### Adjusting share of Ba replaced by Ca to reach a target volume per atom in Ba2PdO3 (Immm)

This entry records a search for the share of Ba replaced by Ca at which Ba2PdO3 (Immm) has a volume per atom of 13.2 Å³, to within 0.2 Å³. All runs use r2SCAN in VASP. Only the settings 0, 25, 50, 75 and 100 % were available for the calculations.

At 75 %, the result was 14.4 Å³. The value exceeds the target, and one run alone does not indicate the direction. A second run at 25 % gave 16.5 Å³. The direction taken was wrong. The next calculation, at 100 % on the other side, gave 13.2 Å³. This result falls within the accepted tolerance around the target of 13.2 Å³. No further setting was tested.